### Screening crystals of space group I-42m that contain tellurium by formation energy

Which of these 13 crystals of space group I-42m that contain tellurium has a formation energy of -0.3843 eV/atom, give or take 0.0100 eV/atom? We work through them one by one with PET-OMat-S runs in UPET 0.3.1. From earlier calculations we already know the mean nearest-neighbour distance for every candidate. Here they are:

```
candidate   mean nearest-neighbour distance (Å)
Ag3PTe4                                   2.644
Zn2AlAuTe4                                2.677
Ag2HgSiTe4                                2.671
Cu2HgSiTe4                                2.620
NaZn2AlTe4                                2.706
ZnCdHg2Te4                                2.761
CdCu2SnTe4                                2.667
ZnCu2GeTe4                                2.604
CdCu2PbTe4                                2.678
TiCdCu2Te4                                2.645
Cu3PTe4                                   2.560
CoCu2GeTe4                                2.547
CdCu2SiTe4                                2.617
```

In earlier results for crystals of space group I-42m that contain tellurium, those with a larger mean nearest-neighbour distance mostly showed a lower formation energy. So we lean on the mean nearest-neighbour distance when choosing.

1. Starting with ZnCu2GeTe4: -0.1941 eV/atom.
2. The last result is above the target, so the search moves to a larger mean nearest-neighbour distance. Zn2AlAuTe4, with 2.677 Å, gives -0.3893 eV/atom.

So this crystal is the one the search was after. Done after two runs.